Runs with PBE+D3(BJ) in VASP are used to find a crystal with an electron affinity of 2.483 eV, within 0.100 eV. There are 13 films with (11-20) faces to choose from, and they are calculated one at a time. The structures used here come from an earlier relaxation with PBE.

The following table gives the band gap of each candidate. The values come from earlier calculations.

<table>
<tr><th>candidate</th><th>crystal structure</th><th>film</th><th>band gap (eV)</th></tr>
<tr><td>Al8SiGeC4(11-20)</td><td>–</td><td>7 Å, Ge at the surface</td><td>0.272</td></tr>
<tr><td>Al5As2P3(11-20)</td><td>R3m</td><td>7.9 Å</td><td>1.281</td></tr>
<tr><td>Al2O3(11-20)</td><td>R-3c</td><td>7.2 Å</td><td>3.179</td></tr>
<tr><td>CaHCl(11-20)</td><td>P6_3/mmc</td><td>7.7 Å</td><td>3.339</td></tr>
<tr><td>AlInSbP(11-20)</td><td>P3m1</td><td>8.5 Å</td><td>0.935</td></tr>
<tr><td>CdSnTe3(11-20)</td><td>R3m</td><td>8.7 Å</td><td>0.763</td></tr>
<tr><td>Ge2SnPb(11-20)</td><td>P3m1</td><td>8.9 Å</td><td>0.159</td></tr>
<tr><td>Cd2SeS(11-20)</td><td>P3m1</td><td>6.4 Å</td><td>1.834</td></tr>
<tr><td>SrCaTeS(11-20)</td><td>R3m</td><td>8.8 Å</td><td>2.026</td></tr>
<tr><td>AlBiO3(11-20)</td><td>R3c</td><td>8.1 Å</td><td>2.843</td></tr>
<tr><td>Al4AsP3(11-20)</td><td>R3m</td><td>7.9 Å</td><td>1.329</td></tr>
<tr><td>SnGeSiC(11-20)</td><td>P3m1</td><td>3.8 Å</td><td>0.745</td></tr>
<tr><td>RbKH2(11-20)</td><td>R-3m</td><td>4.1 Å</td><td>2.439</td></tr>
</table>

The choice of candidates is guided by earlier results. For films with (11-20) faces, those with a larger band gap mostly have a smaller electron affinity. The first run is for Al8SiGeC4(11-20). It gives 3.901 eV. The value is above the target. The next candidate should have a larger band gap. Cd2SeS(11-20) has 1.834 eV, and it gives 4.113 eV. Contrary to the rule of thumb, Cd2SeS(11-20) moved the result away from the target. Other factors besides the band gap play a part. The search goes on from here. Next is CaHCl(11-20), whose band gap of 3.339 eV is larger. Its result is 1.713 eV. The straight line through the last two results points to a band gap of about 2.856 eV. The next candidate is AlBiO3(11-20), at 2.843 eV. Its value is 2.431 eV. The result matches the target of 2.483 eV within the tolerance. The search ends with this crystal.